## Screening films that contain magnesium for a target surface energy

Among 15 films that contain magnesium, we searched for one with a surface energy of 1.1 J/m², within 0.1 J/m², calculating one candidate at a time with the unnamed plane-wave code at the PBE level.

From earlier calculations, the mean nearest-neighbour distance is available for all candidates. These values are listed below.

```
candidate	crystal structure	film	mean nearest-neighbour distance (Å)
Mg2Sn2As3(11-20)	R3m	6.1 Å	2.67
MgHgS2(110)	P4/mmm	16.3 Å	2.65
MgZn2CdO4(010)	Amm2	8.0 Å	1.85
Li2MgZnAg4(10-10)	R-3m	5.3 Å	2.71
MgTe(001)	rock salt	14.9 Å	2.92
MgZnCd2S2O2(110)	Amm2	8.7 Å	2.09
MgZn2Te3(11-20)	P3m1	8.9 Å	2.66
Mg2Cd2TeSe3(11-20)	P3m1	6.6 Å	2.60
MgZnO2(11-20)	P3m1	9.9 Å	1.95
MgCd3O4(010)	Cm	8.9 Å	2.07
Mg2ZnCdO4(010)	Amm2	16.0 Å	1.99
MgO(110)	rock salt	6.0 Å	2.01
Mg2ZnAg(110)	Heusler	11.7 Å	2.85
LiMgP(10-10)	P-62m	22.7 Å	2.55
MgZn3O4(11-20)	R-3m	6.1 Å	2.01
```

The choice among the candidates is guided by earlier results for films that contain magnesium, in which a larger mean nearest-neighbour distance mostly came with a lower surface energy. A first calculation for Li2MgZnAg4(10-10) gives 0.8 J/m². The value lies below the target, and the next candidate, LiMgP(10-10), has a smaller mean nearest-neighbour distance of 2.55 Å. It yields 0.9 J/m². As the result is too low, MgZnCd2S2O2(110) was taken next because of its smaller mean nearest-neighbour distance, 2.09 Å, and it gives 0.6 J/m². The result for MgZnCd2S2O2(110) runs counter to the rule of thumb and lies further from the target, so the mean nearest-neighbour distance does not settle the matter by itself. Since the result falls short of the target, we moved to a smaller mean nearest-neighbour distance and calculated MgZn2CdO4(010) (1.85 Å), obtaining 1.8 J/m². A linear estimate from the last two results places the target near a mean nearest-neighbour distance of 1.99 Å. The closest remaining candidate is Mg2ZnCdO4(010), with 1.99 Å. It gives 0.9 J/m². On a linear estimate, the target should be met at a mean nearest-neighbour distance near 1.96 Å. MgZnO2(11-20), with a mean nearest-neighbour distance of 1.95 Å, is the nearest of the remaining crystals and gives 1.1 J/m². The search therefore ends with this crystal, which is the one that was sought.